# Searching crystals of space group P4/mmm for a chosen density

Which of 12 crystals of space group P4/mmm has a density of 17.457 g/cm³, within 0.200 g/cm³? We calculated the density one candidate at a time with AM05 in SIESTA.

The candidates and their known mean atomic mass are as follows.

```
candidate,mean atomic mass (u)
AgMo,102
Sr2TaRuO6,55
Ga2TeS,75
Cu2AgRh,84
La6MgInC2,100
PtRu,148
TiInCN,47
TlCd,158
Ba2TiNbO6,51
GaNi5P,56
KCoF3,31
MgCdO2,42
```

In earlier results for crystals of space group P4/mmm, the density was mostly higher where the mean atomic mass was higher. The search uses this as a guide.

The search began with KCoF3, with a result of 3.852 g/cm³. The value is below the target, and the next candidate therefore has a higher mean atomic mass. For PtRu, with 148 u, the result is 17.429 g/cm³. With this the target of 17.457 g/cm³ is met within the tolerance, and this crystal is the answer.